### The strain along [0001] under uniaxial stress at which MgBe2N2 (P-3m1) reaches a target minimum optical phonon frequency

For MgBe2N2 (P-3m1), we search for the strain along [0001] under uniaxial stress that brings the minimum optical phonon frequency to 319.08 cm⁻¹. A result within 0.90 cm⁻¹ counts as a match. The method is PBEsol, and the program is GPAW. Only the following settings are possible for the runs: -1, -0.5, 0, +0.5 and +1 %.

We begin with a run at 0 %. It gives 323.46 cm⁻¹. This is too high. One run does not show which way to go. So we make a second run at +1 %. It gives 314.50 cm⁻¹.

The last two runs give a linear estimate of about +0.49 %. The nearest available setting is +0.5 %. It gives 318.94 cm⁻¹. This meets the target. The setting is +0.5 %, and the value is 318.94 cm⁻¹. The search took three runs.